Searching crystals that contain antimony for a target minimum direct gap

The search covers 11 crystals that contain antimony. The goal is a minimum direct gap of 2.138 eV within 0.050 eV, calculated for each candidate in turn with r2SCAN+D3(BJ) in GPAW.

Previous calculations supply the formation energy of all candidates, listed below.

| candidate | formation energy (eV/atom) |
|---|---|
| ScSb3Te2Se4 (Cm) | -0.6482 |
| Al4SbAs3 (I-42m) | -0.4938 |
| BiSb3Te6 (Pm) | -0.1568 |
| NaSbP2Se6 (C2) | -0.3959 |
| BiSbS3 (Cm) | -0.3918 |
| Bi5SbTe5Se4 (P3m1) | -0.3012 |
| BiSbTeSe2 (R3m) | -0.2649 |
| Sb2S3 (C2/m) | -0.3510 |
| SbAsI6 (R3) | -0.5648 |
| Sb2Te3 (Pnma) | -0.0956 |
| Li2TlSb (Heusler) | -0.4890 |

The choice follows a trend from earlier results for crystals that contain antimony. Where the formation energy is higher, the minimum direct gap is mostly smaller.

You start with BiSb3Te6, which gives 0.469 eV. To raise the value, you take SbAsI6, with a lower formation energy (-0.5648 eV/atom), and obtain 2.162 eV. The value is close enough to 2.138 eV, so this crystal is the answer.